**How I picked one of the crystals of two elements for its bulk modulus**

The question is which of 10 crystals of two elements has a bulk modulus of 98.1 GPa, within 10.0 GPa. I calculated the bulk modulus one candidate at a time with MACE-MPA-0 in MACE.

Earlier calculations give the volume per atom of each candidate, listed in the table below.

```
candidate   structure  volume per atom (Å³)
Al2Ir          P4/mmm                17.013
Ta3W5            Pmmm                16.750
Co3Se4          Fd-3m                17.463
ReW3         P4_2/mmc                16.019
CrSi2          P6_422                11.896
SrPb3      Cu3Au type                32.114
TmSc          WC type                27.320
SiGe11           P3m1                23.090
MoAs           I4_1md                15.896
SiGe        NiAs type                18.379
```

For crystals of two elements, earlier results show that those with a larger volume per atom mostly have a lower bulk modulus, so I used that to guide the choice. For SiGe11, my first candidate, the bulk modulus is 74.7 GPa. That is too low. The next candidate has a smaller volume per atom. It is SiGe, at 18.379 Å³, and it gives 76.6 GPa. To bring the value up, Al2Ir is chosen for its smaller volume per atom (17.013 Å³). Result: 162.1 GPa. A linear estimate from the last two results gives a volume per atom of roughly 18.036 Å³, so I went with Co3Se4 (17.463 Å³), the closest left, and got 99.6 GPa. This crystal is the one I was searching for.